Search for the share of Ga replaced by Al that gives Ga3In2As5 (C2) a target formation energy

At which share of Ga replaced by Al does the formation energy of Ga3In2As5 (C2) come to -0.430 eV/atom, within 0.007 eV/atom? Calculations with PET-MAD-S 1.6, run in UPET, are used to answer this. Runs can be performed at the following settings only: 0, 33.3, 66.7 and 100 %.

First, 0 % is tried, giving -0.408 eV/atom.

The result from the first run, made at one end of the settings, is too high. The search is thus confined to one side, and 33.3 % follows. The value obtained is -0.443 eV/atom. No setting meets the target. The results for the neighbouring settings 0 % and 33.3 % bracket -0.430 eV/atom, yet both fall outside the tolerance. 33.3 % comes closest, at -0.443 eV/atom. A straight line between the two results reaches the target near 21 %.